At what share of Si replaced by Pb does Si3GeSnC3 (Pmm2) reach a density of 7.576 g/cm³, to within 0.200 g/cm³? Calculations with MACE-MPA-0 in MACE answer this. Only the settings 0, 33.3, 66.7 and 100 % are available for runs.

The first run, at 100 %, gives 8.511 g/cm³. The first setting tried sits at the edge of the range, and the result was too high. Only settings on one side are left to try. 33.3 % comes next and yields 6.291 g/cm³. From a straight line through the last two runs, the target should lie near 72 %. A run at 66.7 %, the nearest setting on offer, gives 7.461 g/cm³. That is close enough to the target of 7.576 g/cm³, and the search stops after three runs.